**Screening crystals of four elements for a target effective electron mass**

The search covers 11 crystals of four elements. For each candidate, VASP calculates the effective electron mass with PBEsol. The target is 1.249 mₑ, with a tolerance of 0.020 mₑ. Each candidate has a minimum direct gap from earlier calculations. These values are collected in the following table.

<table>
<tr><th>candidate</th><th>structure</th><th>minimum direct gap (eV)</th></tr>
<tr><td>Ba2ScTaO6</td><td>Pmm2</td><td>1.25</td></tr>
<tr><td>MgZnCd2S4</td><td>Cm</td><td>1.62</td></tr>
<tr><td>ScGaInN3</td><td>P3m1</td><td>1.78</td></tr>
<tr><td>Y2HfSiO7</td><td>Cm</td><td>4.74</td></tr>
<tr><td>HfSi2GeO8</td><td>C2</td><td>4.54</td></tr>
<tr><td>MgHgTeSe</td><td>Pmm2</td><td>0.42</td></tr>
<tr><td>LiCSN</td><td>R3m</td><td>4.81</td></tr>
<tr><td>SrCaSn2O6</td><td>Amm2</td><td>2.23</td></tr>
<tr><td>LaScAu2O4</td><td>C2/m</td><td>2.32</td></tr>
<tr><td>AlIn5AsP5</td><td>P3m1</td><td>0.46</td></tr>
<tr><td>Sc3Al3Ga2N8</td><td>Cmm2</td><td>2.59</td></tr>
</table>

Among crystals of four elements, a larger minimum direct gap mostly goes with a larger effective electron mass. The search uses this to choose the next candidate.

The first candidate is MgHgTeSe. Its effective electron mass comes out as 0.059 mₑ. Since the value is too low, the next crystal needs a larger minimum direct gap. LiCSN has a minimum direct gap of 4.81 eV. Its calculated value is 1.255 mₑ. The target of 1.249 mₑ is met by this crystal. The search stops after two runs.